Which of 13 crystals that contain zinc has an elastic constant C11 of 478 GPa, within 10 GPa? The elastic constant C11 is calculated for one candidate at a time with LDA in VASP.

Earlier calculations provide the volume per atom for all candidates, shown in the table.

\begin{tabular}{lr}
\hline
candidate & volume per atom (Å³) \\
\hline
MgZnTe2 (R3m) & 29.705 \\
TiZn (CsCl type) & 14.425 \\
Zn5TeSe4 (R3m) & 22.745 \\
Zn2CdS3 (P3m1) & 20.355 \\
MgZnO2 (P3m1) & 11.468 \\
Mg2ZnCdO4 (P3m1) & 12.473 \\
Mg3ZnSe4 (P3m1) & 24.459 \\
HfZn3 (Cu3Au type) & 15.180 \\
Li3Zn (Fm-3m) & 14.836 \\
MgZn3Se4 (Pm-3m) & 18.302 \\
ZnGeN2 (R3m) & 11.221 \\
MgZnSn2O6 (R3) & 11.068 \\
ZnGeN2 (R-3m) & 9.272 \\
\hline
\end{tabular}

For crystals that contain zinc, earlier results suggest that the elastic constant C11 is mostly lower where the volume per atom is larger. The choice of candidates follows this trend.

First, ZnGeN2 (R3m) is calculated. Its elastic constant C11 is 312 GPa.

To bring the value up, a crystal with a smaller volume per atom is chosen: ZnGeN2 (R-3m), at 9.272 Å³. It gives 472 GPa.

This is the crystal the search was looking for, found after two runs.